The problem is to find the biaxial strain in the (001) plane at which the volume per atom of GaP (zinc blende) reaches 20.1 Å³, within 0.1 Å³. Calculations with PBEsol in Quantum ESPRESSO are used to answer it. The admissible settings for a run are -2.4, -1.2, 0, +1.2 and +2.4 %. No other values can be treated.

A first calculation at -1.2 % gives a value of 19.8 Å³.

As the value found so far is too low and stretching a crystal usually gives it more volume, the search continues with 0 %. The result at this setting is 20.1 Å³.

The result is within the tolerance, so the target of 20.1 Å³ is met and no further runs are needed.